The question for this part of the work was which of 8 point defects in crystals that contain hydrogen reaches a defect formation energy of 3.4 eV, within 0.3 eV. We answered it with SevenNet-l3i5+D3(BJ) calculations in SevenNet 0.13.0, one candidate after another.

As a starting point, the outward shift of the neighbours of each candidate, obtained in earlier calculations, is given in the table below.

\begin{tabular}{lrrr}
\hline
candidate & crystal structure & defect & mean outward shift of neighbours (Å) \\
\hline
Mg2H2O3 & P-3m1 & H vacancy, cell of 27 atoms & -0.07 \\
AlHO2 & Cmc2\_1 & O vacancy (4-fold site), +0.8\% biaxial strain in the (010) plane, cell of 31 atoms & -0.09 \\
InHO2 & Pmn2\_1 & In vacancy, cell of 31 atoms & 0.16 \\
SrAlGeH & P3m1 & Al vacancy, cell of 35 atoms & 1.02 \\
NaH & I4/mmm & Na vacancy, +1\% biaxial strain in the (001) plane, cell of 31 atoms & 0.19 \\
ZnH2O2 & – & H vacancy, sheet, cell of 34 atoms & 0.06 \\
CsPH2O4 & P2\_1/m & Cs vacancy, cell of 31 atoms & -0.02 \\
NaAs3H2O9 & P-1 & O vacancy (site 4 of 9), cell of 29 atoms & 0.03 \\
\hline
\end{tabular}

Among point defects in crystals that contain hydrogen, a larger outward shift of the neighbours has generally gone together with a lower defect formation energy in earlier results, so the search was steered accordingly. A first calculation, for the O vacancy in NaAs3H2O9, yielded a defect formation energy of 2.7 eV. This is too low, so we turned next to a crystal with a smaller outward shift of the neighbours, namely the H vacancy in Mg2H2O3, whose outward shift of the neighbours is -0.07 Å. It gave 2.8 eV. That was lower than wanted, so the search continued with the O vacancy in AlHO2, which has a smaller outward shift of the neighbours at -0.09 Å. Its result was 7.9 eV. Taken together, the results so far and the rule that guided the search place the wanted crystal at an outward shift of the neighbours between -0.09 Å and -0.07 Å, yet none of the untried candidates falls in that range, so the search ends here without a match. The closest result was that of the H vacancy in Mg2H2O3, at 2.8 eV.